We want to know at what biaxial strain in the (0001) plane the volume per atom of NbPBr (P-6m2) comes to 18.9 Å³, give or take 0.1 Å³. To find out, we run PBE+D3(BJ) in VASP. Calculations are limited to this set: -1.5, -0.75, 0, +0.75 and +1.5 %.

Starting at +0.75 %, we obtain 19.5 Å³. It helps to remember that stretching a crystal usually gives it more volume. Our value is too high, so -0.75 % is the next setting on the right side, and it gives 19.1 Å³. Drawing a straight line through the last two results, the target lies near -1.50 %. The nearest available setting, -1.5 %, gives 18.9 Å³. With 18.9 Å³ at -1.5 %, we are within tolerance, so the search ends here after three runs.